Problem: which of 11 films that contain silver has a maximum atomic spin moment of 1.818 μB, within 0.080 μB? We calculate the maximum atomic spin moment one candidate at a time, with PBEsol in the unnamed plane-wave code.

We already know the mean nearest-neighbour distance for every candidate from earlier calculations. They are collected in the following table.

| candidate | crystal structure | film | mean nearest-neighbour distance (Å) |
|---|---|---|---|
| Al2CoAg(110) | P4/mmm | 4.0 Å | 2.5040 |
| CoCuAg2(010) | C2/m | 5.4 Å | 2.4650 |
| TiAlAg2(110) | P4/mmm | 4.2 Å | 2.6598 |
| CeYAg2Se4(100) | C2/m | 12.3 Å | 2.7049 |
| Ni4Ag3Au11(110) | – | 8 Å, Ni at the surface | 2.5726 |
| Cr2CuAg3O4(10-10) | – | 10 Å, Cu at the surface | 2.0131 |
| CrAg2O2(10-10) | P-3m1 | 5.0 Å | 2.0092 |
| CoCuAg(11-20) | P3m1 | 6.6 Å | 2.4417 |
| Al2Co3Ag(001) | – | 12 Å, Ag at the surface | 2.4436 |
| Cr2Ag3AuO4(10-10) | – | 10 Å, Au at the surface | 2.0381 |
| Ni2Ag3(100) | C2/m | 7.6 Å | 2.5713 |

For films that contain silver, earlier results link the mean nearest-neighbour distance to the maximum atomic spin moment. A larger mean nearest-neighbour distance mostly comes with a smaller maximum atomic spin moment. The search follows this trend. Step 1: calculate Al2Co3Ag(001). The result is 1.351 μB. The result falls short of the target. The next candidate should have a smaller mean nearest-neighbour distance. We take CoCuAg(11-20), whose mean nearest-neighbour distance is 2.4417 Å, and obtain 1.785 μB. The tolerance is met. We have found the crystal after two runs.